We look for the biaxial strain in the (10-10) plane at which the mean nearest-neighbour distance of LaYAl2O6 (R32) reaches 1.9702 Å within 0.0010 Å, and answer this with PBEsol calculations in VASP 6.6.1. Calculations are possible at -3, -2, -1 and 0 % and at no intermediate or further settings.

The search begins at 0 %, where the result is 1.9829 Å. The current result is too high. It is known that stretching a crystal usually moves its atoms apart. The search accordingly steps to −1 %, where the value becomes 1.9745 Å.

We move further in the same direction, to −2 %, since the last step falls short. This yields 1.9670 Å. No available setting meets the target. The neighbours −2 % and −1 % bracket 1.9702 Å, yet both miss it by more than the tolerance. −2 % comes closest, at 1.9670 Å, and linear interpolation places the target near −1.6 %.